The question is which strain along [1-100] under uniaxial stress brings the volume per atom of Co3NiSi4 (R3) to 10.943 Å³, within 0.010 Å³. Calculations with PBE in VASP answer it. The available settings are -3, -1.5, 0, +1.5 and +3 %. No others can be run.

At 0 %, the first result is 10.986 Å³. So far the result is too high. Since stretching a crystal usually gives it more volume, the next setting is -3 %. It gave 10.845 Å³.

A straight line through the last two results points to roughly -0.9 %. The next run uses -1.5 %, the nearest setting. It yields 10.914 Å³. The search ends without a match. The target of 10.943 Å³ lies between the results for -1.5 % and 0 %. Both results fall outside the tolerance. -1.5 % comes closest, with 10.914 Å³. Linear interpolation puts the target at about -0.9 %.